Calculations with DD-r2SCANH in the unnamed plane-wave code are made for one candidate after another, to find which of 15 crystals of four elements has a band gap of 1.2 eV within 0.2 eV. The crystal structures had been relaxed beforehand with a different method, HSE06.

For all candidates the mean atomic mass is known in advance, as listed here.

| candidate | mean atomic mass (u) |
|---|---|
| Mg2Zr3TiO10 (Cm) | 33 |
| Hf4PdPt3Ge4 (P-43m) | 141 |
| Y2ScCu3O6 (C2/m) | 42 |
| Mg2ZrTi3O10 (Cm) | 28 |
| Cd2Ge2AsP3 (C2) | 67 |
| InCu2BS4 (I-4) | 48 |
| Mg2AlCuSe4 (I-42m) | 57 |
| LiAgB2O4 (I-4) | 25 |
| InAgGeSe4 (I-4) | 87 |
| Cd2Si2AsP3 (C2) | 56 |
| Lu2VBiO8 (I-4) | 61 |
| YSc2Cu3O6 (C2/m) | 39 |
| MgZrTiO5 (Cmc2_1) | 30 |
| Mg2HfTiO6 (R3) | 37 |
| LaLuGa2O6 (R32) | 55 |

The choice is guided by earlier results for crystals of four elements: in these, a higher mean atomic mass mostly accompanies a smaller band gap. Starting with Lu2VBiO8, the result is 4.1 eV. As the value is above the target, InAgGeSe4 is tried next, having a higher mean atomic mass (87 u). It yields 2.1 eV. The value lies above the target. The next candidate has a higher mean atomic mass: Hf4PdPt3Ge4, at 141 u, which gives 1.2 eV. With the target at 1.2 eV, this result is close enough, and the search concludes with this crystal.